The question considered here is which biaxial strain in the (001) plane gives Tl2SnCl6 (Fm-3m) an in-plane stress of −0.45 GPa, to within 0.04 GPa. It is answered with PBEsol calculations carried out in VASP. The set of settings at which calculations were possible is limited to -1.5, -0.75, +0.75 and +1.5 %.

Calculated at −0.75 %, the value is −0.21 GPa.

Given that the present result is too high, and given that more stretching needs more tensile stress, the appropriate next setting is −1.5 %. It gives −0.46 GPa. Since this agrees with the target of −0.45 GPa to within the tolerance, the search concludes after two runs.